This search goes through 11 scandium-doped crystals to find a maximum gap near the Fermi level of 3.304 eV, within 0.100 eV. We calculate the maximum gap near the Fermi level with r2SCAN in the unnamed plane-wave code for one crystal at a time.

Earlier calculations give the distance to the site's neighbours of each candidate, as the following table lists.

| candidate | crystal structure | defect | mean distance to neighbours (Å) |
|---|---|---|---|
| HfGeO4 | I4_1/a | Sc-doped, cell of 24 atoms | 2.2232 |
| Cs2SnCl6 | Fm-3m | Sc-doped, cell of 36 atoms | 2.4843 |
| CaClF | P6_3/mmc | Sc-doped, cell of 24 atoms | 2.1248 |
| Cu2ZnSnSe4 | I-4 | Sc-doped, cell of 40 atoms | 2.5750 |
| ThSnI6 | P-31c | Sc-doped, cell of 32 atoms | 2.9034 |
| CaWO4 | I4_1/a | Sc-doped, cell of 48 atoms | 2.2720 |
| Ba2ZrO4 | I4/mmm | Sc-doped, cell of 35 atoms | 2.1139 |
| LuTa2InO8 | P2 | Sc-doped, cell of 48 atoms | 2.1363 |
| CdS | zinc blende | Sc-doped, cell of 32 atoms | 2.4674 |
| Y2O3 | P-3m1 | Sc-doped, cell of 45 atoms | 2.3529 |
| MgO2 | Pa-3 | Sc-doped, cell of 48 atoms | 2.1120 |

The choice follows a trend from earlier results for scandium-doped crystals: those with a larger distance to the site's neighbours mostly have a smaller maximum gap near the Fermi level.

For Sc-doped ThSnI6, the first candidate, the calculated maximum gap near the Fermi level is 1.743 eV. The result lies below the target. We therefore turn to Sc-doped Cu2ZnSnSe4, whose distance to the site's neighbours of 2.5750 Å is smaller, and obtain 0.318 eV. Here the rule of thumb fails: Sc-doped Cu2ZnSnSe4 moves away from the target, which shows that the distance to the site's neighbours is only part of the picture. Since the value is too low, we choose Sc-doped MgO2, with a smaller distance to the site's neighbours of 2.1120 Å. The calculation gives 3.314 eV. This crystal is therefore the one the search looks for.